Task: find the biaxial strain in the (001) plane at which Mg2ZnCdO4 (Pm) has a density of 4.61 g/cm³ ± 0.01 g/cm³, using AM05 in SIESTA. The available settings are -1.6, -0.8, 0, +0.8 and +1.6 %, and no others.

A first calculation at +1.6 % yields 4.58 g/cm³.

The current result is too low. Because stretching a crystal usually lowers its density, the step goes to +0.8 %. It gives 4.61 g/cm³.

That meets the target 4.61 g/cm³ within the tolerance. Search complete after two runs.